This section looks for the strain along [0001] under uniaxial stress that brings the minimum direct gap of SiGe3 (P-6m2) to 0.50 eV within 0.01 eV. Each run is an r2SCAN+rVV10 calculation in VASP. We did not relax the structures with the same method. They had already been relaxed with PBEsol. The settings we are able to run are -2, -1, 0, +1 and +2 %, and no others.

The first setting is 0 %, which gives 0.57 eV.

That is too high. One run does not tell us which way to go, so we make a second run at −2 %, which gives 0.44 eV.

Fitting a straight line to the last two points gives about −1.1 %. The closest setting we can use is −1 %, with a result of 0.50 eV.

This is within the tolerance of the target, so the search stops here.